At which pressure does the lattice thermal conductivity at 300 K of B (R-3m) reach 109.14 W/(m K), within 1.00 W/(m K)? PET-MAD-S 1.6 calculations in UPET 0.3.1 answer this. Only 0, 2.5, 5, 7.5 and 10 GPa are available as settings for the runs.

At 0 GPa, the first calculation yields 95.99 W/(m K). The first run uses the extreme setting and gives a value that is too low. Only settings on one side remain, so the search moves to 2.5 GPa, which gives 103.62 W/(m K). The linear estimate from the last two runs points to about 4.3 GPa. We run at 5 GPa, the closest available setting, and obtain 109.58 W/(m K). With this run the target 109.14 W/(m K) is met within the tolerance. The search is complete after three runs.